Calculations with PET-OMat-S in UPET are performed on one candidate at a time to find which of 12 crystals that contain indium has a shear modulus of 16 GPa, within 4 GPa.

Values of the volume per atom are available from earlier calculations for all candidates and are collected in the table below.

| candidate | structure | volume per atom (Å³) |
|---|---|---|
| Al4InN5 | Immm | 9.4 |
| AlGaIn3N5 | R3m | 14.1 |
| AlInS3 | P6_3/mmc | 21.1 |
| Cr4GaInC2 | P-6m2 | 12.0 |
| AlInCdO4 | R3m | 12.7 |
| AlIn3Cu2Au2Te8 | C2 | 31.9 |
| InAs | Pmmn | 23.4 |
| Ga2InBi3 | I-4m2 | 36.0 |
| AlIn2N3 | P3m1 | 14.2 |
| InTlTe2 | I4/mcm | 34.9 |
| ScAl2In2N5 | C2/m | 11.0 |
| In4CdP4S | R3m | 26.4 |

Among crystals that contain indium, a larger volume per atom has been found in earlier results to go mostly with a lower shear modulus, and the selection was guided accordingly.

1. A value of 37 GPa is found for the first candidate, InAs.
2. To lower the result, a crystal with a larger volume per atom is selected: AlIn3Cu2Au2Te8 (31.9 Å³). Its calculation yields 17 GPa.

This crystal is therefore the one that was sought, and the search was concluded after two runs.